Search for a target mean nearest-neighbour distance in a set of crystals of space group P4/mmm

This brief records a search among 12 crystals of space group P4/mmm for a mean nearest-neighbour distance of 2.7013 Å (tolerance 0.0200 Å). Each candidate is calculated in turn with Quantum ESPRESSO at the vdW-DF3-opt1 level. The mean atomic mass of each candidate is already known and is listed below.

| candidate | mean atomic mass (u) |
|---|---|
| Ti3In | 65 |
| Al2CuRh3 | 71 |
| Ta3In | 164 |
| MgScNO | 25 |
| Al2Ni3Cu | 49 |
| Al2CuPt3 | 117 |
| Nb5Mo3 | 94 |
| LaMgNO | 48 |
| PtRu | 148 |
| CuPd2Sn | 99 |
| Nb3In | 98 |
| Mg2TeSe | 64 |

The selection is guided by a trend seen in earlier results for crystals of space group P4/mmm: those with a higher mean atomic mass tend to have a larger mean nearest-neighbour distance.

The first result, for Al2CuPt3, is 2.6112 Å. The value lies below the target. Moving to a higher mean atomic mass, the next choice is PtRu (mean atomic mass: 148 u), with the result 2.7108 Å. With this result inside the tolerance, the crystal is identified and the search stops.